Which of the 10 crystals of two elements reaches a density of 10.0 g/cm³, within 0.4 g/cm³? We answer this by calculating candidates one at a time with PBEsol in VASP. Below is the mean atomic mass of each candidate, which is available before any of the new calculations.

\begin{tabular}{lr}
\hline
candidate & mean atomic mass (u) \\
\hline
Si9Ge (Cm) & 32.54 \\
Zr2Ta3 (R-3m) & 145.06 \\
CdSe (P4\_2/mnm) & 95.69 \\
Ga2Au (antifluorite) & 112.14 \\
Ta3Au (Pm-3n) & 184.95 \\
Ga3Ge2 (P4/mbm) & 70.89 \\
CrMo2 (P-3m1) & 81.30 \\
Si7Ge (Pmm2) & 33.65 \\
TiZn2 (P6\_3/mmc) & 59.54 \\
Nb7Co6 (R-3m) & 77.23 \\
\hline
\end{tabular}

Earlier results for crystals of two elements show that those with a higher mean atomic mass mostly have a higher density. We use this to guide the choice of candidates. Our first calculation was for CdSe. Its density is 5.3 g/cm³. The target lies higher, so we went to a crystal with a higher mean atomic mass: Ga2Au, at 112.14 u, which gives 9.9 g/cm³. This crystal meets the target within the tolerance, so no further candidates were needed after two runs.